# Screening crystals that contain antimony by their formation energy

We search among 11 crystals that contain antimony for one whose formation energy equals -0.163 eV/atom to within 0.006 eV/atom. Each candidate is calculated in turn, using PBEsol+D3(BJ) in SIESTA.

The mean nearest-neighbour distance of every candidate is already known from earlier calculations, as the following table shows.

```
candidate           mean nearest-neighbour distance (Å)
Ga4SbAsP2 (R3m)                                  2.3989
Al2SbAs (R3m)                                    2.5071
Ga2InSb3 (Imm2)                                  2.6593
Sb2As2Te5Se (Pm)                                 2.8675
Al3In2Sb2As3 (Cm)                                2.5307
In4Sb2AsP (Pm)                                   2.6300
GaSb (zinc blende)                               2.6348
GaIn4SbAs4 (Imm2)                                2.5739
Al4SbAs2P (Amm2)                                 2.4346
AlInSbP (P-4m2)                                  2.5284
Al4InSb2As3 (Cm)                                 2.5063
```

The choice of candidates is guided by what earlier results show for crystals that contain antimony, namely that those with a larger mean nearest-neighbour distance mostly have a higher formation energy.

The search begins with AlInSbP, which yields -0.104 eV/atom.

That result is too high, so a crystal with a smaller mean nearest-neighbour distance comes next: Al4SbAs2P, whose mean nearest-neighbour distance is 2.4346 Å. It gives -0.283 eV/atom.

If the last two results are joined by a straight line, the target falls at a mean nearest-neighbour distance of about 2.4975 Å. The nearest candidate still available is Al4InSb2As3, at 2.5063 Å, with a result of -0.188 eV/atom.

That result is too low, so a crystal with a larger mean nearest-neighbour distance comes next: Al2SbAs, whose mean nearest-neighbour distance is 2.5071 Å. It gives -0.176 eV/atom.

The results gathered so far, read alongside the rule that steered the search, point to a mean nearest-neighbour distance somewhere between 2.5071 Å and 2.5284 Å for the crystal we are looking for. None of the remaining candidates lies in that range, so the search stops here. Of all the crystals computed, Al2SbAs came nearest, at -0.176 eV/atom.